### Screening crystals that contain phosphorus by Young's modulus

Target: a Young's modulus of 367.72 GPa, within 10.00 GPa. Candidates: 16 crystals that contain phosphorus. Method: GFN1-xTB in tblite 0.8.0, one candidate per run.

The table lists the mean nearest-neighbour distance for each candidate, taken from earlier calculations.

```json
[
  {"candidate": "Al2Ga3InP6", "structure": "C2", "mean nearest-neighbour distance (Å)": 2.41},
  {"candidate": "Al5AsP4", "structure": "I-4", "mean nearest-neighbour distance (Å)": 2.40},
  {"candidate": "Al2AsP", "structure": "P4/mmm", "mean nearest-neighbour distance (Å)": 2.55},
  {"candidate": "AlGa4As4P", "structure": "Cm", "mean nearest-neighbour distance (Å)": 2.44},
  {"candidate": "Al6SbAsP4", "structure": "Cm", "mean nearest-neighbour distance (Å)": 2.39},
  {"candidate": "Al5GaAs5P", "structure": "Pm", "mean nearest-neighbour distance (Å)": 2.41},
  {"candidate": "Al3Ga3SbAs3P2", "structure": "Cm", "mean nearest-neighbour distance (Å)": 2.42},
  {"candidate": "Al4GaInP6", "structure": "Cm", "mean nearest-neighbour distance (Å)": 2.41},
  {"candidate": "Al4SbP3", "structure": "P-43m", "mean nearest-neighbour distance (Å)": 2.41},
  {"candidate": "In8AsP7", "structure": "R3", "mean nearest-neighbour distance (Å)": 2.56},
  {"candidate": "Ga2InAs2P", "structure": "I-4m2", "mean nearest-neighbour distance (Å)": 2.47},
  {"candidate": "B5P3N2", "structure": "R3m", "mean nearest-neighbour distance (Å)": 1.75},
  {"candidate": "Ga6SbAsP4", "structure": "Cm", "mean nearest-neighbour distance (Å)": 2.46},
  {"candidate": "B4P3N", "structure": "Pmm2", "mean nearest-neighbour distance (Å)": 1.80},
  {"candidate": "Ga5InAs3P3", "structure": "P3m1", "mean nearest-neighbour distance (Å)": 2.45},
  {"candidate": "Al3Ga3As4P2", "structure": "P1", "mean nearest-neighbour distance (Å)": 2.40}
]
```

Earlier results for crystals that contain phosphorus show that a larger mean nearest-neighbour distance mostly goes with a lower Young's modulus. This guides the choice.

The search starts with Al6SbAsP4, which gives 85.32 GPa. Since the result lies below the target, B5P3N2 comes next, with a smaller mean nearest-neighbour distance of 1.75 Å. Its value is 367.47 GPa. The search ends here. This crystal meets the target of 367.72 GPa.